Calculations with N12, carried out in VASP, are used to find the pressure at which CaSiO3 (cubic perovskite) has a band gap of 4.94 eV, to within 0.03 eV. At settings other than 0, 3, 6 and 9 GPa, no runs could be done.

Starting at 0 GPa, one obtains 4.48 eV. Since the search began at an end of the range and the result there is too low, only one side of the range is left to examine. The calculation at 3 GPa gives 4.67 eV. A straight line through the last two runs reaches the target at about 7.3 GPa. The nearest available setting is 6 GPa, which gives 4.85 eV. Since the result moved toward the target without reaching it, the next run is made further on, at 9 GPa. It yields 5.02 eV. The settings 6 GPa and 9 GPa are adjacent, and the target of 4.94 eV lies between their results, but neither result falls within the tolerance. The closer of the two is 9 GPa, with 5.02 eV. Linear interpolation between them reaches the target at about 7.6 GPa.